We looked for a crystal among 14 crystals that contain nitrogen whose effective electron mass is 0.421 mₑ, within 0.040 mₑ, calculating one candidate at a time using r2SCAN in VASP.

Earlier calculations give the following values of minimum direct gap for the candidates.

| candidate | minimum direct gap (eV) |
|---|---|
| Ga3InN4 (R3m) | 0.91 |
| Zr3Hf3N4O6 (Cm) | 3.45 |
| Zr3Si3N8 (C2) | 1.96 |
| AlHgNO (Pmma) | 2.28 |
| Zn2SiGeN4 (P2_1) | 3.18 |
| YGaIn4N6 (Cm) | 0.99 |
| AlGa2In3N6 (Cm) | 1.08 |
| Ga5P4N (Imm2) | 0.67 |
| Hf2Al3C2N3 (Imm2) | 0.55 |
| SiGe3Sn2N8 (Pm) | 1.88 |
| Sr2H3NO6 (P-62m) | 3.68 |
| YSc4BN6 (P2/m) | 0.64 |
| Sc3InN4 (C2/c) | 1.52 |
| GeSn5N8 (F-43m) | 0.81 |

Among crystals that contain nitrogen, a larger minimum direct gap has mostly gone with a larger effective electron mass in earlier results, and the search uses this.

A first calculation for Hf2Al3C2N3 yields an effective electron mass of 0.370 mₑ. That is too low, so a crystal with a larger minimum direct gap comes next: YSc4BN6, with a minimum direct gap of 0.64 eV. It gives 0.260 mₑ. With YSc4BN6 the value went the wrong way, contrary to the rule of thumb. Clearly the minimum direct gap does not decide everything, and the search goes on. Since the value is too low, the next candidate should have a larger minimum direct gap. That is Ga3InN4, at 0.91 eV, and it yields 0.120 mₑ. Here Ga3InN4 moved the result away from the target, against expectation from the rule of thumb. The minimum direct gap alone does not settle it, and we go on. Since the value is too low, the next candidate should have a larger minimum direct gap. That is Sc3InN4, at 1.52 eV, and it yields 0.432 mₑ. This crystal meets the target of 0.421 mₑ and is the one we wanted. The search took four runs.